# Matching a set elastic constant C13 among crystals of space group P-4m2 that contain nitrogen

This search covers 11 crystals of space group P-4m2 that contain nitrogen. It seeks an elastic constant C13 of 173 GPa (tolerance 3 GPa) and calculates it with PBEsol in Quantum ESPRESSO for one candidate at a time. The table lists the mean nearest-neighbour distance of every candidate, taken from earlier calculations.

| candidate | mean nearest-neighbour distance (Å) |
|---|---|
| AlB3N4 | 1.623 |
| ScGaN2 | 2.005 |
| ScAlGa2N4 | 1.955 |
| Al3BP2N2 | 1.954 |
| GaInN2 | 2.016 |
| YInN2 | 2.199 |
| KYMgN2 | 2.397 |
| ScGa5N6 | 1.965 |
| YScN2 | 2.149 |
| In2PN | 2.291 |
| Al2Ga3InN6 | 1.943 |

Guide for crystals of space group P-4m2 that contain nitrogen, from earlier results: a larger mean nearest-neighbour distance mostly comes with a lower elastic constant C13.

First: YScN2, with an elastic constant C13 of 122 GPa. Too low, so next is Al2Ga3InN6, with its smaller mean nearest-neighbour distance (1.943 Å). It comes out at 147 GPa. That is too low, so a crystal with a smaller mean nearest-neighbour distance is next: AlB3N4, at 1.623 Å. It gives 174 GPa. That matches the target of 173 GPa, so this is the crystal sought. The search ends after three runs.